# Search over strain along [001] under uniaxial stress for the band gap of Cd2WMoO8 (P2)

This search looks for the strain along [001] under uniaxial stress that gives Cd2WMoO8 (P2) a band gap of 2.361 eV, with a tolerance of 0.005 eV. All runs use PBEsol in GPAW. The available settings are limited to -2.4, -1.2, 0, +1.2 and +2.4 %.

A first calculation at +1.2 % yields 2.414 eV. Too high, but the direction is not yet known, so the next run is at 0 %. It gives 2.437 eV. The last step went the wrong way, so the next run is on the other side, at +2.4 %. It gives 2.363 eV. With 2.363 eV at +2.4 %, the target of 2.361 eV is met after three runs.